Sought: the pressure that brings the mean nearest-neighbour distance of Pt2Si (I4/mmm) to 2.4620 Å, within 0.0020 Å. Each run uses r2SCAN in GPAW 26.7.0. Only the settings 0, 2.5, 5 and 7.5 GPa are available for calculation, and no values in between can be run.

At 0 GPa, the first calculation gives 2.4771 Å. It is known that pressure usually brings the atoms closer together. Because the current value is too high, the next run used 5 GPa and obtained 2.4589 Å. With the target between the results at 0 GPa and 5 GPa, the run at 2.5 GPa follows and gives 2.4677 Å. The search ends without a match. The target of 2.4620 Å lies between the results for 2.5 GPa and 5 GPa, which are adjacent settings, yet both miss the tolerance. Of the two, 5 GPa comes closest with 2.4589 Å. Linear interpolation puts the target near 4.1 GPa.